## Searching crystals of two elements for a target density

This section looks for a crystal among 16 crystals of two elements whose density is 2.65 g/cm³, within 0.20 g/cm³. Candidates are calculated one after another with SevenNet-l3i5+D3(BJ) in SevenNet 0.13.0.

Below, each candidate is shown with its mean atomic mass, which is available in advance.

| candidate | mean atomic mass (u) |
|---|---|
| GaAs (wurtzite) | 72 |
| In2S3 (R-3c) | 65 |
| Li2O (antifluorite) | 10 |
| PCl3 (P6_3) | 34 |
| Bi2Te3 (R-3m) | 160 |
| CsI (CsCl type) | 130 |
| ZnSe (P6_3mc) | 72 |
| Al2O3 (Ia-3) | 20 |
| BrF3 (Cmc2_1) | 34 |
| HfO2 (Fd-3m) | 70 |
| S3Cl2 (P2_1/c) | 33 |
| WSe2 (P6_3/mmc) | 114 |
| ZnO (P4_2/mnm) | 41 |
| ZnS (wurtzite) | 49 |
| GeP (C2/m) | 52 |
| SnO2 (P4_2/nmc) | 50 |

Within crystals of two elements, earlier results point to a higher density for those with a higher mean atomic mass, in most cases. This serves as a guide in the search.

A first calculation for GaAs yields a density of 5.25 g/cm³. The result exceeds the target. Moving to a lower mean atomic mass, the next candidate is Al2O3 (20 u), which gives 3.81 g/cm³. With the result too high, Li2O follows, having a lower mean atomic mass of 10 u. It gives 2.11 g/cm³. Outcome of the search: no match. From the guiding rule and the results so far, the mean atomic mass sought is between 10 u and 20 u. Among the candidates that remain untried, none has a value in this range. Of all the computed crystals, Li2O came closest, at 2.11 g/cm³.